We look for the pressure that brings the minimum optical phonon frequency of NiSi (Pmmn) to 189.2 cm⁻¹, allowing a deviation of 0.7 cm⁻¹. The runs are PBE calculations carried out in VASP 6.6.1. Calculations are available only at 0, 4, 8 and 12 GPa, so the answer has to be chosen from among these settings.

A first calculation at 0 GPa yields 174.0 cm⁻¹. We started at one end of the available settings, and the value there is too low. Only the settings on the opposite side can help, so the next run uses 4 GPa and yields 179.2 cm⁻¹. On a straight line through the last two points, the target lies at about 11.7 GPa. The closest setting we can use is 12 GPa, and there the result is 188.9 cm⁻¹. Since this lies within the tolerance of the target value, we stop here, having made three runs in total.